## Finding the wanted maximum zone-centre phonon frequency without LO shift among crystals of space group Cm

The question is which of 10 crystals of space group Cm has a maximum zone-centre phonon frequency without LO shift of 786.93 cm⁻¹, within 30.00 cm⁻¹. I calculate the maximum zone-centre phonon frequency without LO shift with MACE-MPA-0 in MACE, one candidate at a time.

The table below lists the volume per atom of each candidate from earlier calculations.

```
candidate   volume per atom (Å³)
Al3Ga3PN5                  12.65
Sc2InBN4                   12.53
Y2ScAlO6                   14.18
Y2TaAsO8                   12.53
HfTi2O5                    12.19
Al4As2PN                   18.81
NiCu4Ag                    12.84
Al4InBN6                   10.60
Sn2Pb3Se4S                 28.76
AlGaB2N4                    8.40
```

Among crystals of space group Cm, a larger volume per atom mostly goes with a lower maximum zone-centre phonon frequency without LO shift, according to earlier results. That guides which candidate I try.

For Al4As2PN, the first candidate, the maximum zone-centre phonon frequency without LO shift comes out at 567.03 cm⁻¹. Too low, so I move to a smaller volume per atom. Y2ScAlO6 has 14.18 Å³ and comes out at 771.03 cm⁻¹. It falls within the tolerance, so this crystal is the one, found after two runs.